Our target is a transverse speed of sound of 2.18 km/s, with a tolerance of 0.07 km/s, somewhere among 9 crystals of space group Cm. We calculate the candidates one by one with PET-MAD-S 1.6 in UPET 0.3.1.

For each candidate, the mean nearest-neighbour distance is already available from earlier calculations. The values are as follows.

| candidate | mean nearest-neighbour distance (Å) |
|---|---|
| AlGa2Cd3Sb3Te3 | 2.71 |
| Al5Sb2As2P | 2.48 |
| Mg6SbAs3 | 2.67 |
| Cd3HgPb2Te4Se2 | 2.78 |
| TaNbBiAs | 2.67 |
| Al2In3Sb2P3 | 2.49 |
| RbKCu6S4 | 2.44 |
| Hg4Te2SeS | 2.67 |
| SiGe4C7 | 1.75 |

Earlier results for crystals of space group Cm show that those with a larger mean nearest-neighbour distance mostly have a lower transverse speed of sound. This guides which candidate to try next. For the first candidate, Cd3HgPb2Te4Se2, the calculation gives 1.34 km/s. That is too low, so the next candidate has a smaller mean nearest-neighbour distance: RbKCu6S4, with 2.44 Å. It gives 2.13 km/s. This is the crystal the search was looking for.